### Searching among films that contain palladium for a wanted surface energy

Our question: among 11 films that contain palladium, which one has a surface energy of 1.0 J/m², to within 0.1 J/m²? Each candidate is calculated separately with PET-OMat-S in UPET.

Here is the mean nearest-neighbour distance for each candidate, as found in earlier calculations.

```json
[
  {"candidate": "CoPd(11-20)", "crystal structure": "R-3m", "film": "9.4 Å", "mean nearest-neighbour distance (Å)": 2.5213},
  {"candidate": "PdIr(11-20)", "crystal structure": "R-3m", "film": "5.4 Å", "mean nearest-neighbour distance (Å)": 2.5684},
  {"candidate": "Co2Pd(11-20)", "crystal structure": "CdI2 type", "film": "6.6 Å", "mean nearest-neighbour distance (Å)": 2.4299},
  {"candidate": "NiPd2IrGe2(001)", "crystal structure": "P-4m2", "film": "6.4 Å", "mean nearest-neighbour distance (Å)": 2.5762},
  {"candidate": "Rb2Pd3Se4(010)", "crystal structure": "Fddd", "film": "8.5 Å", "mean nearest-neighbour distance (Å)": 2.6771},
  {"candidate": "FePd3(111)", "crystal structure": "Cu3Au type", "film": "4.4 Å", "mean nearest-neighbour distance (Å)": 2.5907},
  {"candidate": "SrPd2Ge2(100)", "crystal structure": "I4/mmm", "film": "8.7 Å", "mean nearest-neighbour distance (Å)": 2.6410},
  {"candidate": "Ni5Pd2(100)", "crystal structure": "C2/m", "film": "8.0 Å", "mean nearest-neighbour distance (Å)": 2.4815},
  {"candidate": "FePd(11-20)", "crystal structure": "R-3m", "film": "5.4 Å", "mean nearest-neighbour distance (Å)": 2.5146},
  {"candidate": "CoPdSn2(10-10)", "crystal structure": "P-3m1", "film": "13.6 Å", "mean nearest-neighbour distance (Å)": 2.6020},
  {"candidate": "PdSi(010)", "crystal structure": "Pnma", "film": "8.7 Å", "mean nearest-neighbour distance (Å)": 2.4127}
]
```

A useful pattern from earlier results: among films that contain palladium, a larger mean nearest-neighbour distance mostly comes with a lower surface energy. We will use this as a guide.

Our first calculation is for FePd3(111), with a result of 1.4 J/m². We are above the target, so we go to SrPd2Ge2(100), whose mean nearest-neighbour distance of 2.6410 Å is larger. This gives 0.7 J/m². A linear estimate from the last two results suggests a mean nearest-neighbour distance of about 2.6194 Å. Among the crystals still left, CoPdSn2(10-10) is nearest, at 2.6020 Å. Its result is 1.0 J/m². This lies within the tolerance, so the search ends with this crystal.